# Finding the share of Mg replaced by Zn at which Mg3CoF8 (C2/m) reaches a target formation energy

Exercise: at which share of Mg replaced by Zn does the formation energy of Mg3CoF8 (C2/m) reach -3.0911 eV/atom, within 0.0500 eV/atom? Calculations with PBEsol in Quantum ESPRESSO answer this. The search is restricted to 0, 33.3, 66.7 and 100 %, since no other settings can be run.

At 100 %, the first run gives -2.1265 eV/atom. Since the first run sat at the end of the range and came out too high, the search can move in one direction only. Step: 66.7 %, giving -2.4355 eV/atom. Still short of the target in the right direction, we move further to 0 %. It yields -3.0576 eV/atom. This is within the tolerance, and the search stops here, after three runs.